We want the pressure at which Pd (fcc) has a change in volume per atom of −1.324 %, to within 0.100 %, and we find it with revTPSS calculations in VASP 6.6.1. Runs are possible at 1.5, 3, 4.5 and 6 GPa, and at no other settings.

At 4.5 GPa, the first calculation comes out at −2.038 %. It is too low so far, but one run alone cannot tell us which way to move. A second run at 1.5 GPa gives −0.708 %.

A linear estimate from the last two runs points to about 2.9 GPa. The nearest setting we can use is 3 GPa, and it gives −1.382 %. This is close enough to the target of −1.324 %, and the search stops.